**Adjusting share of Hg replaced by Cd to reach a set Debye temperature in HgS (zinc blende)**

Runs with PET-OMAD-S in UPET were made to find the share of Hg replaced by Cd at which HgS (zinc blende) had a Debye temperature of 182 K, within 3 K. The set of settings at which runs could be made was restricted to 0, 25, 50, 75 and 100 %.

The first run, at 25 %, gave 169 K. Being too low, the first result alone did not indicate which way to move. A second run at 75 % gave 198 K. A straight line through the last two runs reached the target at about 47 %. The nearest setting available was 50 %, which gave 182 K. This met the tolerance, and no further runs were needed. In total, three runs were made.